# Search over pressure for a set density in CuGeO2 (P4/nmm)

Runs with PBE in GPAW are used to pin down the pressure at which the density of CuGeO2 (P4/nmm) equals 5.18 g/cm³, to within 0.02 g/cm³. Runs can only be done at 0, 2.5, 5 and 7.5 GPa. Nothing in between is available.

A first calculation at 0 GPa comes out at 4.78 g/cm³. Current result too low. Physically, pressure raises the density. That points towards 5 GPa, which returns 5.08 g/cm³. On a straight line through the last two results, the target would lie at about 6.7 GPa. The nearest setting to hand is 7.5 GPa. It gives 5.19 g/cm³. Inside the tolerance, so no further runs are needed. Three runs in all.